**The volume per atom of Y3Si6N11 (P4bm) as the biaxial strain in the (001) plane is varied**

Our question concerns Y3Si6N11 (P4bm): what biaxial strain in the (001) plane brings its volume per atom to 11.936 Å³, give or take 0.020 Å³? To find out, we run PBEsol calculations in Quantum ESPRESSO. Only -1, -0.5, 0, +0.5 and +1 % are available as settings for the runs, and any answer must be chosen from among them.

Our first run is at 0 %, and it comes out at 11.852 Å³. Our current result is too low, and we know that stretching a crystal usually gives it more volume. This tells us which side of the range to search, and the next run, with +0.5 %, gives 11.949 Å³. This meets the target of 11.936 Å³ within the tolerance, and the search is complete.